Let's find which biaxial strain in the (100) plane brings the minimum direct gap of Li2AgAuPd2O4 (Pmm2) to 0.412 eV, within 0.020 eV. The calculations use PBE in Quantum ESPRESSO. We can only run the calculation at a fixed set of settings, namely -1, 0, +1 and +2 %.

At 0 %, the first calculation comes out at 0.612 eV. We're above the target, and from one run we can't see which way to go. The next run, at +1 %, gives 0.507 eV.

A linear estimate from the last two points puts the target near +1.9 %. So we go to +2 %, the closest available setting, and get 0.400 eV. This result is within the tolerance, which ends the search.